Tuning the volume per atom of Fe3Co2Pt (P4/mmm) by biaxial strain in the (001) plane

This section determines, by PBEsol calculations in VASP 6.6.1, the biaxial strain in the (001) plane for which the volume per atom of Fe3Co2Pt (P4/mmm) is 11.688 Å³, within 0.005 Å³. Calculations can be carried out only at the following settings: -2.25, -1.5, -0.75 and 0 %.

Starting at 0 %, the calculation gives 11.790 Å³.

At this stage the result was too high. It is known that stretching a crystal usually gives it more volume. Accordingly, the search moved to -0.75 %, where the calculated value was 11.751 Å³.

A straight line through the last two runs reaches the target at about -1.96 %. The nearest available setting, -2.25 %, gives 11.685 Å³.

This result lies within the tolerance, and the search ended.